Which biaxial strain in the (100) plane gives HfNbO4 (I4_1/amd) a volume per atom of 10.56 Å³? A deviation of up to 0.02 Å³ is accepted. The volume per atom is calculated with PET-OMAD-S in UPET 0.3.1. The available settings are -0.75, 0, +0.75 and +1.5 %. No others can be computed.

A first calculation at 0 % gives 10.34 Å³. Current value: too low. Because stretching a crystal usually gives it more volume, we move to +0.75 %. Result: 10.45 Å³. By a linear estimate, the target lies at about +1.50 %. The closest available setting is +1.5 %, and it gives 10.57 Å³. The target is 10.56 Å³, and this result lies within the tolerance. We stop here.